The aim is to find, among 13 crystals that contain silicon, a crystal whose transverse speed of sound is 3.79 km/s to within 0.09 km/s. Each candidate is calculated in turn with r2SCAN using VASP. The candidates and their volumes per atom, as obtained in earlier calculations, are as follows:

```
candidate	structure	volume per atom (Å³)
Mg2SiSnAs4	I-4	25.449
Si5Ge	P3m1	20.500
CaSi2	P4_332	21.402
SiS2	I-42d	22.278
Ca3SiS	Imma	28.489
Si3Sn	Cmcm	23.406
SnSiO4	Cmmm	9.861
VCo2Si2	I4/mmm	12.124
SiGeO4	F-43m	18.981
PtSi	Pnma	15.091
Si2Sn	P3m1	24.517
MnCo2Si	Heusler	10.891
SiSn	P6_3mc	27.163
```

Since earlier results for crystals that contain silicon show that a larger volume per atom mostly comes with a lower transverse speed of sound, that relation is used to decide which candidate to try.

1. Starting with PtSi, the calculation gives 2.49 km/s.
2. That is too low, so the next candidate should have a volume per atom that is smaller: SnSiO4, with 9.861 Å³. It gives 4.88 km/s.
3. A straight line through the last two results puts the target at a volume per atom of about 12.246 Å³. Of the remaining candidates, VCo2Si2 comes closest at 12.124 Å³, and it gives 3.75 km/s.

That matches the target of 3.79 km/s, and the search ends after three runs.